Which of 11 crystals of space group Cmmm has a formation energy of -1.0789 eV/atom, to within 0.0700 eV/atom? The formation energy is calculated with PBEsol in GPAW 26.7.0, one candidate at a time. The table lists the mean nearest-neighbour distance for each candidate, taken from earlier calculations.

| candidate | mean nearest-neighbour distance (Å) |
|---|---|
| TaFeO4 | 1.99 |
| MgPt3O6 | 2.01 |
| CuRh | 2.55 |
| In3Ni2Ag | 2.64 |
| CuRu | 2.55 |
| SiTeO4 | 1.87 |
| Al6Co2Cu3Rh | 2.51 |
| YNiPb3 | 2.68 |
| Pb4TeSeS2 | 3.01 |
| SnPb7Se4S4 | 2.97 |
| Ta3BeGa | 2.44 |

Earlier results for crystals of space group Cmmm show that those with a larger mean nearest-neighbour distance mostly have a higher formation energy. This guides the choice here, though the rule is drawn from crystals of space group Cmmm only. Pb4TeSeS2 is calculated first and gives -0.4564 eV/atom. That is too high, so next comes a crystal with a smaller mean nearest-neighbour distance: YNiPb3, at 2.68 Å. It gives -0.1646 eV/atom. This breaks the rule of thumb, as YNiPb3 lies further from the target. Mean nearest-neighbour distance is not everything, so the search carries on. Since the value is too high, MgPt3O6 is chosen for its smaller mean nearest-neighbour distance of 2.01 Å. Its result is -1.0452 eV/atom. This is the crystal in question, and the search ends.